### Which of the films that contain oxygen has the wanted ionisation energy

Which of 9 films that contain oxygen has an ionisation energy of 6.42 eV, within 0.06 eV? The ionisation energy is calculated for one candidate at a time. The calculations use LDA in the unnamed code.

Each candidate's band gap comes from an earlier calculation. The table gathers these values.

```json
[
  {"candidate": "NaNbO3(11-20)", "crystal structure": "R3c", "film": "10.8 Å", "band gap (eV)": 2.63},
  {"candidate": "Sr2ZrTiO6(100)", "crystal structure": "I4/m", "film": "8.3 Å", "band gap (eV)": 3.02},
  {"candidate": "Mg2ZnCdO4(11-20)", "crystal structure": "P3m1", "film": "6.6 Å", "band gap (eV)": 1.77},
  {"candidate": "InGaZnO4(11-20)", "crystal structure": "R3m", "film": "4.9 Å", "band gap (eV)": 1.12},
  {"candidate": "Ga2O3(001)", "crystal structure": "C2/m", "film": "22.3 Å", "band gap (eV)": 1.26},
  {"candidate": "Ag2O(111)", "crystal structure": "Pn-3m", "film": "8.0 Å", "band gap (eV)": 0.62},
  {"candidate": "GaCuO2(10-10)", "crystal structure": "P6_3/mmc", "film": "5.1 Å", "band gap (eV)": 0.87},
  {"candidate": "TiO2(001)", "crystal structure": "rutile", "film": "11.7 Å", "band gap (eV)": 2.33},
  {"candidate": "CdO(10-10)", "crystal structure": "wurtzite", "film": "6.2 Å", "band gap (eV)": 0.59}
]
```

Among films that contain oxygen, a larger band gap mostly goes with a higher ionisation energy. Earlier results show this. We use it to pick the next candidate. The first calculation is for Ag2O(111). It gives an ionisation energy of 5.39 eV. The result is below the target. A crystal with a larger band gap is needed. NaNbO3(11-20) has a band gap of 2.63 eV, and it gives 6.86 eV. A linear estimate points to a band gap of roughly 2.03 eV. Of the remaining crystals, Mg2ZnCdO4(11-20) is closest, with 1.77 eV. The calculation gives 6.01 eV. A linear estimate from the last two results gives a band gap of about 2.18 eV. TiO2(001) is nearest among those left. Its band gap is 2.33 eV, and it gives 6.43 eV. The value lies within the tolerance. The crystal we wanted has been found.